I search for the pressure that gives SrTi2GeO6 (P4/mmm) a volume per atom of 11.30 Å³ (tolerance 0.02 Å³), calculating with PBEsol in Quantum ESPRESSO. The settings available to me are 0, 2, 4 and 6 GPa, and no others.

Run 1, at 0 GPa, gives 11.52 Å³. The last result is too high, and pressure lowers the volume per atom. I therefore chose 2 GPa as the next setting. Result: 11.40 Å³.

Drawing a straight line through the last two results, I expect the target near 3.7 GPa. I run the closest setting, 4 GPa, and get 11.29 Å³. That is within the tolerance, so I stop here after three runs.